Here the pressure is varied until the density of WGeO5 (I4mm) comes to 4.99 g/cm³, allowing 0.01 g/cm³ either way. Each run is a PBEsol calculation in VASP. The set of settings is fixed at 0, 1.5, 3, 4.5 and 6 GPa, and runs outside that set are not possible.

I started at 0 GPa, which gives 4.93 g/cm³.

The value so far is too low. Since pressure raises the density, the next setting to try is 1.5 GPa, which gives 4.99 g/cm³.

That falls within the tolerance around the target, which ends the search.